The target is an effective hole mass of 1.701 mₑ, within 0.100 mₑ, among 13 crystals of two elements. We evaluate the candidates singly with r2SCAN+D3(BJ) in GPAW 26.7.0. The table below lists the band gap of every candidate from earlier calculations.

| candidate | band gap (eV) |
|---|---|
| RuO4 (P-43n) | 2.55 |
| AlCl3 (C2/m) | 5.77 |
| BP (zinc blende) | 1.40 |
| Li3N (P6/mmm) | 1.48 |
| AsCl3 (P2_12_12_1) | 4.14 |
| Bi2S3 (Pnnm) | 0.85 |
| BaO (P4/nmm) | 3.92 |
| SrS (rock salt) | 2.92 |
| GaP (R-3m) | 1.01 |
| PI3 (P6_3) | 2.22 |
| GaP (zinc blende) | 1.89 |
| Bi2Se3 (R-3m) | 0.59 |
| BN (zinc blende) | 5.02 |

The search draws on earlier results for crystals of two elements, in which the effective hole mass is mostly larger where the band gap is larger.

1. Our first calculation, on GaP (zinc blende), returns 0.227 mₑ.
2. The value falls short, so we move to BaO, with a larger band gap of 3.92 eV. It returns 1.719 mₑ.

It is the crystal the search is after, so no further candidate is checked.